Tuning the band gap of TiCoSb (half-Heusler) through the share of Sb replaced by As

Our task concerns TiCoSb (half-Heusler). We look for the share of Sb replaced by As at which its band gap is 1.153 eV, within 0.005 eV. The calculations use PBEsol and run in the unnamed code. Only the following settings can be chosen for a run: 0, 25, 50, 75 and 100 %.

Let us start with 25 %. The result is 1.141 eV.
We are too low. A single run cannot show the right direction. The second run, at 50 %, gives 1.154 eV.
This value lies within the tolerance. The search ends after two runs.